# Biaxial strain in the (001) plane required for a given minimum direct gap of Si (diamond)

For Si (diamond), the biaxial strain in the (001) plane is adjusted until the calculated minimum direct gap lies within 0.020 eV of 2.573 eV. All runs use PBE in ABINIT 10.8.3. Runs can be performed at 0, +1, +2 and +3 %, and at no other setting.

The first run, at +2 %, gives 2.313 eV. Result below target, direction unknown. Second run at +1 %: 2.435 eV.

A straight line through the two most recent runs puts the target at roughly −0.1 %. The next run uses 0 %, the closest possible setting, and yields 2.563 eV. With this result the target of 2.573 eV is reached within the tolerance, and the search stops.